This entry records a search for the thickness of a film with (110) faces that brings the minimum direct gap of PbTe (rock salt) to 1.090 eV, with a tolerance of 0.030 eV. Each run uses HSE06@PBE in GPAW 26.7.0. Structural relaxation was carried out separately, with PBEsol, before these values were calculated. The settings open to calculation are limited to 4.6, 9.1, 13.7 and 18.2 Å.

The initial calculation, at 9.1 Å, returns 1.362 eV. The value is above the target. One run alone does not indicate the direction, so a second is made at 4.6 Å, giving 1.673 eV. The last step went the wrong way, so the next run is at 13.7 Å, on the other side. It gives 1.182 eV. Continuing in the same direction, the next run at 18.2 Å gives 1.105 eV. That is close enough to the target of 1.090 eV, and the search stops after four runs.